Screening crystals that contain cadmium by minimum direct gap

This search looked for a minimum direct gap of 0.632 eV, within 0.080 eV, among 9 crystals that contain cadmium. The minimum direct gap was computed candidate by candidate with r2SCAN in VASP. Earlier calculations had already given the formation energy for every candidate. These values are shown in the table.

| candidate | formation energy (eV/atom) |
|---|---|
| HgCdTe2 (Pmc2_1) | -0.37 |
| Mg3Zn2Cd3S8 (Pm) | -1.15 |
| BeCdHgSe3 (P3m1) | -0.53 |
| Mg3Zn2CdSe3S3 (P31m) | -1.22 |
| ZnCd2O3 (P-3m1) | -1.32 |
| CdHgS2 (R3m) | -0.49 |
| CdSiAsP (I2_12_12_1) | -0.24 |
| HfCdO3 (R-3) | -2.84 |
| Cd5HgSe3S3 (P3m1) | -0.67 |

Earlier results for crystals that contain cadmium showed that those with a higher formation energy mostly had a smaller minimum direct gap. This trend guided the choice of candidates.

The first calculation, for HfCdO3, returned 3.720 eV. Since the value exceeded the target, Cd5HgSe3S3 was chosen for its higher formation energy of -0.67 eV/atom. Its result was 0.743 eV. A linear estimate from the last two results placed the target near a formation energy of -0.59 eV/atom. The closest candidate left was BeCdHgSe3, at -0.53 eV/atom, which gave 0.638 eV. With this result inside the tolerance, the crystal was identified and no further candidates were examined. The search used three runs.